Among 10 crystals that contain oxygen, a crystal with a band gap of 6.3 eV, within 0.2 eV, is sought. Candidates are calculated one after another with PBEsol, using Quantum ESPRESSO. The following table gives, for each candidate, the mean nearest-neighbour distance taken from earlier calculations.

| candidate | structure | mean nearest-neighbour distance (Å) |
|---|---|---|
| GaBiO3 | R3c | 2.016 |
| InHgO | P4/mmm | 2.416 |
| InCuSi2O6 | R3 | 1.832 |
| Zr3N2O3 | Cmcm | 2.096 |
| Si2CO6 | C2 | 1.484 |
| MgSiO3 | R3c | 1.812 |
| CdCoO2 | P4/mmm | 2.225 |
| Cs2CdS2O6 | R-3m | 1.899 |
| CaCuO2 | P4/mmm | 2.052 |
| Ca6GeO8 | Fm-3m | 2.169 |

Among crystals that contain oxygen, earlier results indicate that a larger mean nearest-neighbour distance mostly goes with a smaller band gap. The search uses this as a guide.

1. For GaBiO3, the first candidate, the result is 3.0 eV.
2. As the value is too low, a candidate with a smaller mean nearest-neighbour distance is selected, namely Si2CO6, with 1.484 Å. Its result is 6.2 eV.

The result matches the target of 6.3 eV within the tolerance, so this crystal is the one sought, found after two runs.